## Finding the biaxial strain in the (0001) plane for a set mean nearest-neighbour distance in GaInSbAs (R3m)

The task is to find the biaxial strain in the (0001) plane that brings the mean nearest-neighbour distance of GaInSbAs (R3m) to 2.680 Å, within 0.002 Å. Each run uses PBE in the unnamed code. Runs are possible at 0, +1.2, +2.4 and +3.6 % only.

A first run at 0 % returns 2.654 Å. The current value is too low. It is known that stretching a crystal usually moves its atoms apart. This points the search to +1.2 %, and the run there gives 2.668 Å. The last two runs, joined by a straight line, point to about +2.2 %. The search takes +2.4 %, the nearest available, and obtains 2.680 Å. This meets the target of 2.680 Å within the tolerance, so no further run follows.